We want the effective electron mass of Ga4Se3S (P3m1) to come to 0.50 mₑ, within 0.01 mₑ, by changing the biaxial strain in the (0001) plane. Calculations with r2SCAN+D3(BJ) in VASP 6.6.1 show when it does. The choice is limited to -4.5, -3, -1.5 and 0 %, the only settings at which runs can be made.

A first run at -4.5 % gives 0.54 mₑ. The first result, taken at an end of the range, was too high. That leaves settings on one side only, so we go on with -1.5 %, which yields 0.50 mₑ. The result is within the tolerance, so no more runs are needed. The search took two runs.